At which share of Ni replaced by Pt does the volume per atom of Ni2SiGe (P2_1/m) reach 13.1 Å³, within 0.2 Å³? Calculations with PBE in the unnamed plane-wave code answer this. Runs can only be done at 0, 25, 50, 75 and 100 %.

Starting at 25 %, the calculation gives 13.8 Å³.

The result is too high, but a single run does not show the direction. The next run, at 0 %, gives 13.0 Å³. This is within the tolerance, and the search ends after two runs.